This section looks for a crystal among 14 crystals of four elements whose minimum direct gap is 3.6 eV, give or take 0.1 eV. Candidates are calculated one by one with PBE in VASP.

The table below summarizes what earlier calculations give for the formation energy of each candidate.

```
candidate           formation energy (eV/atom)
YSc2GaN4 (P4mm)                         -1.291
Cd8Te6SeS (Pmm2)                        -0.486
RbLi6BiO6 (R-3m)                        -1.709
Ba3V2CdO9 (P-3m1)                       -2.443
MgZn3CdSe5 (R3m)                        -0.782
Hf2SeSF4 (P4/mmm)                       -2.753
CaLaInO4 (I4mm)                         -2.475
LaLuAl2O6 (Imm2)                        -3.299
TaPb2BiO6 (I4/m)                        -1.722
SrTiAl2O6 (Imm2)                        -2.883
LaNbGe2O6 (Amm2)                        -2.202
LaTaN2O (Fmmm)                          -1.951
BaSrMg4P4 (P-3m1)                       -0.966
CaNb2Pb3O9 (P-3m1)                      -2.153
```

Looking at earlier results for crystals of four elements, a higher formation energy usually comes with a smaller minimum direct gap. The search makes use of this.

Our first calculation, for LaNbGe2O6, yields 3.1 eV.

With the result below the target, we try CaLaInO4, whose formation energy of -2.475 eV/atom is lower. Its result is 3.6 eV.

With 3.6 eV, CaLaInO4 reaches the target of 3.6 eV, after two runs.